Target: a volume per atom of 27.463 Å³ for Si5Pb3 (Pmm2), within 0.006 Å³. The setting varied is strain along [100] under uniaxial stress, and each run is carried out with MACE-MPA-0 in MACE 0.3.16. Calculations can be carried out only at -0.5, 0, +0.5 and +1 %, so any answer is restricted to these settings.

Starting at 0 % gives a value of 27.503 Å³.

Because stretching a crystal usually gives it more volume and the current value is too high, the workflow selects −0.5 % as the next setting. It returns 27.466 Å³. This meets the target of 27.463 Å³ within the tolerance, which concludes the search.